# Selecting one of the films that contain gallium by its minimum direct gap

Among 12 films that contain gallium, I looked for one with a minimum direct gap of 0.687 eV within 0.070 eV, calculating the minimum direct gap with r2SCAN in the unnamed plane-wave code for one candidate at a time.

The mean nearest-neighbour distance of every candidate is known from earlier calculations and is given in the following table.

| candidate | crystal structure | film | mean nearest-neighbour distance (Å) |
|---|---|---|---|
| GaIn3P4(010) | Cm | 4.1 Å | 2.40 |
| AlGa2N3(100) | Imm2 | 6.3 Å | 1.85 |
| Ga2PN(11-20) | P3m1 | 7.0 Å | 2.00 |
| Ga4CdBi4S(010) | R3m | 6.6 Å | 2.63 |
| Ga5As3P2(11-20) | R3m | 7.9 Å | 2.38 |
| GaInAg2Se4(100) | I-4 | 12.0 Å | 2.46 |
| Ga2In2Te5S(010) | Cm | 4.2 Å | 2.56 |
| Ga3In3Sb2As4(010) | Cm | 6.4 Å | 2.54 |
| Ga3Sb2P(010) | Imm2 | 6.2 Å | 2.47 |
| GaAlP2(010) | Pmc2_1 | 6.7 Å | 2.30 |
| TaGaO4(001) | P2/c | 12.4 Å | 1.90 |
| Sc3GaN4(100) | I4/mmm | 11.2 Å | 2.16 |

Earlier results for films that contain gallium show that those with a larger mean nearest-neighbour distance mostly have a smaller minimum direct gap. I used this trend to guide the choice of candidates.

1. I started the search with AlGa2N3(100), whose minimum direct gap came out as 2.451 eV.
2. That is too high. Moving to a larger mean nearest-neighbour distance, I calculated Ga5As3P2(11-20), whose mean nearest-neighbour distance is 2.38 Å, and found 1.879 eV.
3. The value exceeds the target. I therefore chose a candidate with a larger mean nearest-neighbour distance, namely Ga2In2Te5S(010) (2.56 Å), and obtained 1.638 eV.
4. Since the result is above the target, the next candidate was Ga4CdBi4S(010), with a larger mean nearest-neighbour distance of 2.63 Å. This gave 0.704 eV.

With 0.704 eV, Ga4CdBi4S(010) lies within the tolerance of the target. The search took four runs.